We look for a crystal with an elastic constant C44 of 94.06 GPa, allowing 3.00 GPa, among 14 crystals of space group P3m1. One candidate at a time is calculated with r2SCAN in the unnamed plane-wave code. The following table collects the mean nearest-neighbour distance of the candidates from earlier calculations.

```
candidate    mean nearest-neighbour distance (Å)
CuAgIrRu                                  2.6393
Al2RhIr                                   2.4895
YScInN3                                   2.3189
ZnCd5Se3S3                                2.5326
Al5GaP3N3                                 2.0336
AlB2Sb2As                                 2.2414
SiGe7                                     2.4294
Al2GaBiAs2                                2.5034
TiNb2SiC4                                 1.9972
Al3Ga3SbAs5                               2.4682
Rb2KNb3O9                                 2.0661
Al3CoAg                                   2.4748
Si3Ge                                     2.3706
TaWC                                      2.1439
```

To choose among the candidates, we use what earlier results for crystals of space group P3m1 show: a larger mean nearest-neighbour distance mostly comes with a lower elastic constant C44.

1. The first calculation, for Si3Ge, gives an elastic constant C44 of 52.09 GPa.
2. The result falls short, and the next choice is TaWC, whose mean nearest-neighbour distance of 2.1439 Å is smaller. It yields 161.53 GPa.
3. Joining the last two results by a straight line, the target falls at a mean nearest-neighbour distance of roughly 2.2837 Å. Among those left, YScInN3 with 2.3189 Å is nearest, and its result is 93.37 GPa.

That is within the tolerance of the target, and this crystal is the one we wanted.